**Which of the crystals that contain vanadium has the wanted maximum lasting d-shell moment**

Let's find which of 10 crystals that contain vanadium reaches a maximum lasting d-shell moment of 0.560 μB, within 0.100 μB. The maximum lasting d-shell moment of each candidate comes from PBEsol+DMFT in w2dynamics 1.1.5 on the bands of Quantum ESPRESSO 7.5, one at a time. The structures weren't relaxed again. They had been relaxed with r2SCAN+rVV10 before. The calculations assume a paramagnet at 600 K. Earlier calculations give us the maximum instantaneous d-shell moment for each candidate. They are collected here:

```
candidate	structure	max. instantaneous moment of a d shell (μB)
VSnSe4	C2/m	2.0
ZrVSe4	P2/m	2.0
VMnSn2Se8	P-1	3.5
V2TeSe2S	P3m1	2.0
VSe2	P6_3/mmc	1.9
VTe2	P6_3mc	2.2
VS2	R-3m	1.8
VTe2	Pa-3	3.3
VS2	P6_3/mmc	1.8
VTe2	CdI2 type	2.2
```

Earlier results for crystals that contain vanadium show that those with a larger maximum instantaneous d-shell moment mostly have a larger maximum lasting d-shell moment. That gives us a way to choose the next candidate. The first candidate is VTe2 (P6_3mc), which gives 1.055 μB. The value is above the target, so we move to VSe2, with its smaller maximum instantaneous d-shell moment of 1.9 μB. It gives 0.598 μB. This is close enough to the target of 0.560 μB, so the search can stop with this crystal.